Goal: find the strain along [111] under uniaxial stress at which TiN (rock salt) has a volume per atom of 9.357 Å³ within 0.005 Å³, using PBEsol calculations in the unnamed plane-wave code. At settings other than 0, +0.8, +1.6 and +2.4 %, no runs can be done.

With 0 % as the starting point, the value is 9.288 Å³. It is known that stretching a crystal usually gives it more volume. With the current value too low, that points to +1.6 %, and the run there gives 9.358 Å³.

The target of 9.357 Å³ is met within the tolerance, and the search is complete after two runs. Between the runs, an interpolation places exactly 9.357 Å³ at about +1.577 %.